Among 13 crystals that contain zinc, which one has a formation energy equal to -1.43 eV/atom, to within 0.07 eV/atom? We answer this by calculating the formation energy of candidates in turn, using LDA in the unnamed plane-wave code.

From earlier calculations, the mean nearest-neighbour distance of each candidate is already known, as listed below.

| candidate | structure | mean nearest-neighbour distance (Å) |
|---|---|---|
| ZnCdSe2 | P3m1 | 2.461 |
| Mn3ZnS4 | Pm-3m | 2.435 |
| ZnCo6GeC2 | P4/mmm | 1.966 |
| Th2ZnN3 | Immm | 2.195 |
| Zn3BeCd4O8 | Pm | 1.911 |
| La2ZnGaNi8 | P-6m2 | 2.466 |
| Mg2ZnCd2HgTe6 | C2 | 2.698 |
| Zn5CdTe6 | C222 | 2.646 |
| ZnSb2 | Pa-3 | 2.713 |
| ZnCd3Te2Se2 | Cmm2 | 2.553 |
| Sr3ZnFe2O6 | P4/mmm | 2.071 |
| Zn5CdO6 | P3m1 | 1.953 |
| Zn6As3P | R-3m | 2.434 |

Previous results for crystals that contain zinc suggest that a larger mean nearest-neighbour distance generally accompanies a higher formation energy. The choice of candidate is guided by this.

Take ZnCd3Te2Se2 first. Its calculated formation energy is -0.45 eV/atom. The result is above the target. The next candidate should have a smaller mean nearest-neighbour distance, and Th2ZnN3, at 2.195 Å, gives -1.47 eV/atom. This is the crystal that meets the target of -1.43 eV/atom, and we stop after two runs.